Find the pressure at which CsInO2 (P6_3/mmc) has a density of 7.62 g/cm³, within 0.05 g/cm³. The runs use PBE in SIESTA. Runs are possible only at 0, 4, 8 and 16 GPa.

The first run, at 0 GPa, gives 6.58 g/cm³. Because pressure raises the density, a result that is too low calls for 4 GPa next. It gives 6.88 g/cm³. By a straight line through the last two runs, the target lies at about 13.9 GPa. Running 16 GPa, the closest available, yields 7.59 g/cm³. This matches 7.62 g/cm³ within the tolerance, which ends the search.

The complete sequence of runs is given in the table that follows.

| pressure (GPa) | density (g/cm³) |
|---|---|
| 0 | 6.58 |
| 4 | 6.88 |
| 16 | 7.59 |